The 11 crystals that contain aluminium considered here are calculated one at a time with PBEsol in VASP, until one gives a density of 2.63 g/cm³ within 0.10 g/cm³. The mean atomic mass of each candidate is already known and is listed below.

\begin{tabular}{lrr}
\hline
candidate & structure & mean atomic mass (u) \\
\hline
AlGa2InP2N2 & P2 & 46.4 \\
Al2Pd & antifluorite & 53.5 \\
Al5PtW2 & P4/mmm & 87.2 \\
Al2Ga6AsP7 & P3m1 & 47.8 \\
AlGa3InAs5 & Imm2 & 72.6 \\
Sc3AlGaN5 & Cm & 30.2 \\
GaAlP2 & P2/m & 39.7 \\
Al9Ni & P-6m2 & 30.2 \\
Al10Cu3PtRh & Pm & 50.6 \\
Al2GaCo2 & P3m1 & 48.3 \\
LiAlC & half-Heusler & 15.3 \\
\hline
\end{tabular}

Within crystals that contain aluminium, earlier work shows that a higher density is mostly found together with a higher mean atomic mass, and candidates are chosen accordingly.

Starting with Al5PtW2, one obtains 9.66 g/cm³. The value lies above the target, so LiAlC, whose mean atomic mass of 15.3 u is lower, is calculated next, giving 2.61 g/cm³. As the value meets the target of 2.63 g/cm³ within the tolerance, the search ends with this crystal.